Using HSE03 in VASP, the minimum direct gap of 12 crystals of space group P3m1 is calculated one candidate at a time until one lies within 0.100 eV of 3.834 eV. The structures used here had been relaxed with PBEsol in a previous step. The known mean atomic mass of the candidates is as follows.

```
candidate,mean atomic mass (u)
Mg8Se3S5,36.98
Si5Ge,35.51
CaZnSe2,65.85
Zn8Se3S5,57.52
ZnCdHgTe3,126.86
GaAlN2,31.18
Al2InSb2As,81.20
Ga3As2P,65.00
In3As2P,87.55
Al3As2P,43.63
MgZnHgS3,64.41
AlIn2N3,49.77
```

Since earlier results for crystals of space group P3m1 mostly pair a higher mean atomic mass with a smaller minimum direct gap, the candidates are chosen accordingly.

Starting with MgZnHgS3, the result is 1.225 eV.

Being below the target, this calls for a lower mean atomic mass. Si5Ge, at 35.51 u, gives 1.980 eV.

This lies below the target. With its lower mean atomic mass of 31.18 u, GaAlN2 is calculated next and gives 3.868 eV.

With a result inside the tolerance, this is the crystal sought, found after three runs.